The question was which of 12 crystals that contain iodine has an electronic permittivity of 2.74, within 0.10. The electronic permittivity was calculated with PBE in VASP, for one candidate at a time. Listed below is the minimum direct gap of each candidate, taken from earlier calculations.

| candidate | structure | minimum direct gap (eV) |
|---|---|---|
| CsTlI2 | P4/mmm | 2.854 |
| KTlI2 | P4/mmm | 2.907 |
| RbI | rock salt | 3.770 |
| Mg2PI | P3m1 | 2.097 |
| BaI2 | fluorite | 3.597 |
| KI | rock salt | 3.847 |
| NaI | rock salt | 3.571 |
| TlI | rock salt | 2.218 |
| AgI | rock salt | 2.281 |
| CsI | CsCl type | 3.766 |
| LiI | rock salt | 4.265 |
| CsRbLi4I6 | C2/m | 3.619 |

The candidates were chosen with the help of earlier results for crystals that contain iodine, in which a larger minimum direct gap mostly goes together with a lower electronic permittivity. The first candidate taken was CsI, and its electronic permittivity came out as 3.19. The result exceeded the target, and KI, whose minimum direct gap was 3.847 eV, was chosen for its larger minimum direct gap. It gave 2.80. The target is met by KI, which gave 2.80. The search took two runs.